Search over strain along [010] under uniaxial stress for a target volume per atom in TaW (Cmmm)

We looked for the strain along [010] under uniaxial stress at which TaW (Cmmm) has a volume per atom of 17.17 Å³, to within 0.01 Å³, using PBE in VASP. Only the settings 0, +1, +2 and +3 % were available for the runs.

The first run, at 0 %, gave 17.04 Å³.

Because stretching a crystal usually gives it more volume and the last result was too low, the next setting followed directly: +2 %. Its run gave 17.17 Å³. That result met the target of 17.17 Å³, and no further runs were made.